This search goes through 15 crystals that contain gallium looking for a volume per atom of 9.6 Å³ within 0.7 Å³. The volume per atom of each candidate comes from a separate PET-OMat-S+D3(BJ) calculation in UPET. The table below lists the mean atomic mass of each candidate, which is already known.

| candidate | structure | mean atomic mass (u) |
|---|---|---|
| LiGaC | half-Heusler | 30 |
| Al2GaIn3P6 | P3m1 | 54 |
| BeGa2O4 | P2_1/m | 30 |
| GaCuO2 | R-3m | 41 |
| Ga8Te2Se3S3 | Cm | 72 |
| AlGaCu2Te4 | I-4 | 92 |
| Al2Ga4Se3S3 | Cm | 55 |
| Ga4Tl4Se7S | Pm | 105 |
| Ga4Se3S | P3m1 | 68 |
| Al3Ga4InN8 | R-3m | 37 |
| Al7GaP4N4 | Pm | 27 |
| GaIn3As4 | P-43m | 89 |
| GaIn3Se2S2 | Pm | 80 |
| AlGaIn3As5 | Cm | 82 |
| Ga2SnO4 | Ama2 | 46 |

For crystals that contain gallium, earlier calculations suggest that mean atomic mass and volume per atom tend to rise together. The choice of the next candidate follows this trend.

The first candidate is Al2GaIn3P6, and its volume per atom comes out at 22.8 Å³. We need to come down, so we try LiGaC, whose mean atomic mass of 30 u is lower. The calculation gives 9.9 Å³. That matches 9.6 Å³ within the tolerance, so this crystal is the one, found after two runs.